### Setting the band gap of HfO2 (P4_2/nmc) by biaxial strain in the (001) plane

We want the biaxial strain in the (001) plane at which HfO2 (P4_2/nmc) has a band gap of 4.65 eV, give or take 0.01 eV. I used PBEsol in Quantum ESPRESSO to find it. The settings available to me are -3, -2, -1 and 0 %, and nothing in between.

At 0 %, the first result is 4.70 eV. Since the first run already used a setting at the end of the range, there was nowhere to go but back. Its value had been too high. I moved to -1 %. That run gives 4.67 eV. Drawing a straight line through the last two points puts the target near -1.7 %. The nearest setting I can use is -2 %. It gives 4.64 eV. That is within the tolerance, so the search stops here.